Calculations with MACE-MPA-0 (MACE) are used to find the biaxial strain in the (0001) plane that brings the volume per atom of AlGaO3 (R-3) to 9.34 Å³, within 0.02 Å³. Calculations are available only at the following settings: -1.5, -0.75, 0, +0.75 and +1.5 %.

The first setting, +1.5 %, yields 9.53 Å³.

The result so far is too high. Given that stretching a crystal usually gives it more volume, 0 % is chosen next and yields 9.34 Å³.

The target of 9.34 Å³ is thus reached within tolerance after two runs.